To find a crystal with a band gap of 0.9 eV (within 0.1 eV) among 10 crystals of space group P2, I ran LDA calculations in Quantum ESPRESSO, one candidate after another. For the geometries, I used structures that had been relaxed with PBE+D3(BJ) beforehand.

The mean atomic mass of each candidate, which was already available, is shown in the table that follows.

| candidate | mean atomic mass (u) |
|---|---|
| ScNbCl8 | 42.15 |
| ScTaCl8 | 50.95 |
| YTaBr8 | 90.91 |
| ZrHfCl8 | 55.33 |
| HfTiBr8 | 86.56 |
| HfTiCl8 | 51.00 |
| HfTiI8 | 124.16 |
| HfTiF8 | 37.83 |
| HfSnCl8 | 58.08 |
| YTaCl8 | 55.35 |

Earlier results for crystals of space group P2 show that those with a higher mean atomic mass mostly have a smaller band gap, and I used that to guide the choice.

For ScNbCl8, the first candidate, the band gap came out as 1.5 eV.

Being above the target, this pointed towards a higher mean atomic mass, so I took HfSnCl8 next, with a mean atomic mass of 58.08 u, and got 2.2 eV.

So HfSnCl8 broke the rule of thumb by moving away from the target, and the mean atomic mass isn't all that matters. The search carries on from here. With the result too high, I turned to YTaBr8, which has a higher mean atomic mass (90.91 u), and obtained 1.3 eV.

Too high, so I moved to a crystal with a higher mean atomic mass, namely HfTiI8 (124.16 u), which gave 0.9 eV.

So this is the crystal in question, and the search ended after four runs.